Search over strain along [001] under uniaxial stress for Cu3N (ReO3 type). Target minimum direct gap: 1.63 eV ± 0.01 eV. Method HSE06, program VASP. Structures were relaxed beforehand with PBEsol. The available settings are -3.6, -2.4, -1.2 and 0 %, and no others can be run.

The first calculation, at -1.2 %, returns 1.59 eV.

Below target. One run does not show which way to go, so 0 % is tried next: 1.63 eV. The target is met within tolerance after two runs. No further runs.